### Selecting a crystal from the crystals of space group P-6m2 by its density

To find a crystal among 10 crystals of space group P-6m2 with a density of 5.64 g/cm³ (within 0.30 g/cm³), candidates were calculated one after another at the LDA level using SIESTA. The table below gives the known mean atomic mass for all candidates.

```
candidate  mean atomic mass (u)
K2ZnCdAs2                  67.6
HfMoN2                     75.6
WSnSe4                    103.1
ZnBeS2                     34.6
TaCo6W                     89.8
WMoTe2S2                   99.9
ZnGeN2                     41.5
MoSnSe2S2                  72.8
TaSnSe4                   102.6
GaSe                       74.3
```

Since earlier results for crystals of space group P-6m2 show that a higher mean atomic mass mostly goes with a higher density, the candidates are chosen with this in mind. For the first candidate, WSnSe4, the calculation gives 7.76 g/cm³. The value lies above the target, and the next candidate, TaCo6W, has a lower mean atomic mass of 89.8 u. It yields 13.48 g/cm³. This result for TaCo6W goes against the rule of thumb, moving away from the target, and so the mean atomic mass cannot be all that matters. Being too high, this led us to a candidate with a lower mean atomic mass, namely ZnBeS2 (34.6 u), for which the calculation gives 3.44 g/cm³. A linear estimate from the last two results places the target near a mean atomic mass of 46.7 u. The closest remaining candidate is ZnGeN2, with 41.5 u. It gives 5.61 g/cm³. With this result, the search has found the crystal it was looking for, after four runs.